To find a crystal with a surface energy of 0.89 J/m², within 0.05 J/m², among 11 films that contain germanium, we calculate the surface energy of the candidates one by one, with LDA in SIESTA.

From earlier calculations we already know the mean nearest-neighbour distance of every candidate. They are collected here.

| candidate | crystal structure | film | mean nearest-neighbour distance (Å) |
|---|---|---|---|
| GeO2(0001) | P3_121 | 11.2 Å | 1.76 |
| AuGe2(311) | fluorite | 5.6 Å | 2.53 |
| VGe2Sb(11-20) | R3m | 3.6 Å | 2.41 |
| GeSnSe2(110) | Cmc2_1 | 8.3 Å | 2.63 |
| NiGe(100) | Pnma | 10.6 Å | 2.33 |
| GeTe(11-20) | R3m | 12.7 Å | 2.80 |
| GeSnTeSe(11-20) | R3m | 4.2 Å | 2.68 |
| MgGeO3(001) | Pnma | 9.9 Å | 1.90 |
| GeSnO4(100) | Cmmm | 9.8 Å | 1.91 |
| TiNiGe2(010) | Pmn2_1 | 11.5 Å | 2.44 |
| BeGeAs2(11-20) | R3m | 7.6 Å | 2.26 |

Earlier results for films that contain germanium show that those with a larger mean nearest-neighbour distance mostly have a lower surface energy, and this guides the choice.

1. We start with MgGeO3(001), which gives 1.68 J/m².
2. That is too high, so we turn to a crystal with a larger mean nearest-neighbour distance: NiGe(100), whose mean nearest-neighbour distance is 2.33 Å. It gives 2.33 J/m².
3. The result for NiGe(100) went against the rule of thumb, away from the target. This shows the mean nearest-neighbour distance is not the whole story, and the search continues. Since the value is too high, we pick a candidate with a larger mean nearest-neighbour distance. That is GeTe(11-20), at 2.80 Å, which yields 0.44 J/m².
4. A straight line through the last two results puts the target at a mean nearest-neighbour distance of about 2.69 Å. Of the remaining candidates, GeSnTeSe(11-20) comes nearest (2.68 Å), and it gives 0.40 J/m².
5. GeSnTeSe(11-20) did not behave as the rule of thumb predicts, since its result moved away from the target. So the mean nearest-neighbour distance is not everything, and we continue. Since the value is too low, we pick a candidate with a smaller mean nearest-neighbour distance. That is VGe2Sb(11-20), at 2.41 Å, which yields 0.92 J/m².

So this is the crystal in question, and no further candidates need to be checked.